One of 9 crystals that contain lutetium with an effective hole mass of 0.523 mₑ, within a tolerance of 0.050 mₑ, is sought. The candidates are calculated in turn with PBEsol, using the unnamed code. The band gap of each candidate is known from earlier calculations and is listed in the table below.

```
candidate      structure  band gap (eV)
Lu4ScAl2GaO12         R3           3.61
LuTaO4            Cmc2_1           3.54
LaLuO3             P-6m2           1.77
LuSiO               R-3m           0.62
LuYAl2O6            Imm2           4.49
Lu6AlGaO12           R-3           3.92
LuNbO4             P-4m2           1.38
LuAgS2          I4_1/amd           0.61
Lu3Si5N9O           Pbcm           2.67
```

For crystals that contain lutetium, a larger band gap has mostly been found to go with a larger effective hole mass in earlier results, and the choice of the next candidate is guided accordingly. The search begins with LuYAl2O6, and its effective hole mass is found to be 1.025 mₑ. This result is too high, so a crystal with a smaller band gap is taken next: LuTaO4, with a band gap of 3.54 eV. It gives 1.867 mₑ. The calculation for LuTaO4 leads away from the target, contrary to the rule of thumb. Other factors besides the band gap must be involved, and the search is resumed. To lower the result, a crystal with a smaller band gap is required, and LuAgS2, with 0.61 eV, is selected. It gives 0.451 mₑ. If the last two results are joined by a straight line, the target corresponds to a band gap of about 0.76 eV. Among the remaining crystals, LuSiO, at 0.62 eV, lies nearest. It yields 0.543 mₑ. This crystal is therefore the one that was sought, and the search ends.